We screen 10 crystals that contain selenium for a Debye temperature of 186.00 K, with a tolerance of 10.00 K. Each calculation uses PBE+D3(BJ) in the unnamed code and treats a single candidate.

Earlier calculations give the volume per atom of each candidate, as listed below.

```
candidate    structure  volume per atom (Å³)
NaBiSe2           R-3m                 26.08
TaSe2             Pa-3                 21.10
CdSe         NiAs type                 22.91
TeSe3           P3_121                 26.49
CdSe          wurtzite                 28.56
PtTeSe            P3m1                 21.81
PtSe2             Pa-3                 19.48
FeSe2             Pnnm                 16.09
RuSe2             Pa-3                 17.44
HgSe       zinc blende                 29.40
```

The choice of candidates follows a trend in earlier results for crystals that contain selenium. There, a larger volume per atom mostly comes with a lower Debye temperature.

We start with NaBiSe2, which gives 220.17 K.

The value lies above the target, so we move to a larger volume per atom. TeSe3 has 26.49 Å³ and gives 186.24 K.

The target, 186.00 K, is thus met by this crystal. In total the search took two runs.